For Al2InP3 (P3m1), we search for the shear strain between [0001] and [1-100] that gives a band gap of 1.507 eV within 0.006 eV. The calculations use r2SCAN in VASP. The calculations start from crystal structures relaxed with PBE. The available settings are 0, +1.2, +2.4 and +3.6 %, and no others.

The search begins at 0 %, where the result is 1.627 eV. A first result above the target at the outermost setting leaves only one direction open. The search therefore turns to +2.4 % and finds 1.552 eV. Drawing a straight line through the last two results, we expect the target at about +3.8 %. The nearest setting, +3.6 %, yields 1.508 eV. This lies within the tolerance of the target, so the search ends.